Screening crystals that contain zinc for a target mean nearest-neighbour distance

Which of 8 crystals that contain zinc has a mean nearest-neighbour distance of 2.225 Å, within 0.040 Å? The mean nearest-neighbour distance is calculated with rVV10 in the unnamed plane-wave code, one candidate at a time. Each candidate's mean atomic mass is known in advance and listed below.

| candidate | structure | mean atomic mass (u) |
|---|---|---|
| ZnPb2Br6 | I4/mmm | 106.6 |
| ZnH14C14N2Cl2O | P-1 | 10.7 |
| ZnSnTeSe | R3m | 97.7 |
| Zn5Ge3O8 | Cm | 42.0 |
| ZnIn2P2Br2 | R3m | 73.8 |
| ZnSiSe3 | Cm | 66.1 |
| ZnPb2H6 | P2_1/c | 54.0 |
| ZnGe3O4 | Pmm2 | 43.4 |

Among crystals that contain zinc, earlier results show that a higher mean atomic mass mostly goes with a larger mean nearest-neighbour distance, and the choice follows this. For ZnPb2Br6, the first candidate, the mean nearest-neighbour distance is 2.840 Å. Above target, so the search moves to a lower mean atomic mass: ZnSiSe3 at 66.1 u gives 2.399 Å. Drawing a straight line through the last two points suggests a mean atomic mass of roughly 50.1 u, so ZnPb2H6 (54.0 u) is next. It gives 1.845 Å. Search closed without a match. Based on the results so far and the rule guiding the search, the wanted crystal should have a mean atomic mass between 54.0 u and 66.1 u, but no untried candidate falls in that range. The closest result was that of ZnSiSe3, at 2.399 Å.